**The thickness of a film with (010) faces at which Zn3HgS4 (Cm) attains a given ionisation energy**

For Zn3HgS4 (Cm), the aim is an ionisation energy of 6.08 eV, within 0.01 eV, by adjusting the thickness of a film with (010) faces. Each run is calculated with PBE in Quantum ESPRESSO. Calculations are available only at 3.9, 5.9, 7.9 and 9.8 Å.

The initial run at 7.9 Å yields 6.06 eV. With the value too low and only one run so far, a second run at 9.8 Å is needed. It yields 5.93 eV. The last step went the wrong way, so the next run is at 5.9 Å, on the other side. It gives 6.08 eV. This is close enough to the target, and three runs suffice.